Target: a volume per atom of 9.41 Å³, within 0.02 Å³, for GeO2 (rutile). Setting varied: biaxial strain in the (001) plane. Method: LAK in VASP. No setting other than -3, -2, -1 and 0 % can be run.

At -1 %, the first run yields 9.46 Å³. The current value is too high, and stretching a crystal usually gives it more volume. This points to -2 % as the next setting. It gives 9.34 Å³. The search ends without a match. The neighbouring settings -2 % and -1 % give results on either side of 9.41 Å³, both outside the tolerance. -1 % comes closest, with 9.46 Å³. Linear interpolation puts the target at about -1.4 %.